Sought: which of 12 crystals of the NiAs type has a Fermi velocity of 2.111 ×10⁵ m/s, within 0.200 ×10⁵ m/s. The Fermi velocity is calculated with PBE in SIESTA, one candidate at a time. Structures were relaxed beforehand with PBEsol, not with the method used here.

For guidance, the already known mean atomic mass of every candidate is tabulated below.

```json
[
  {"candidate": "MnSb", "mean atomic mass (u)": 88},
  {"candidate": "PtBi", "mean atomic mass (u)": 202},
  {"candidate": "NbN", "mean atomic mass (u)": 53},
  {"candidate": "MoN", "mean atomic mass (u)": 55},
  {"candidate": "NiTe", "mean atomic mass (u)": 93},
  {"candidate": "NiSe", "mean atomic mass (u)": 69},
  {"candidate": "TiO", "mean atomic mass (u)": 32},
  {"candidate": "MnAs", "mean atomic mass (u)": 65},
  {"candidate": "ScTe", "mean atomic mass (u)": 86},
  {"candidate": "HfN", "mean atomic mass (u)": 96},
  {"candidate": "GeSn", "mean atomic mass (u)": 96},
  {"candidate": "FeSb", "mean atomic mass (u)": 89}
]
```

Previous results for crystals of the NiAs type indicate that a higher mean atomic mass mostly comes with a higher Fermi velocity. Candidates were chosen with this in mind.

The search starts with MoN, for which a Fermi velocity of 3.645 ×10⁵ m/s is obtained. To bring the result down, TiO is calculated next, with a lower mean atomic mass of 32 u. It gives 1.990 ×10⁵ m/s. The target of 2.111 ×10⁵ m/s is met by this crystal. The search is complete after two runs.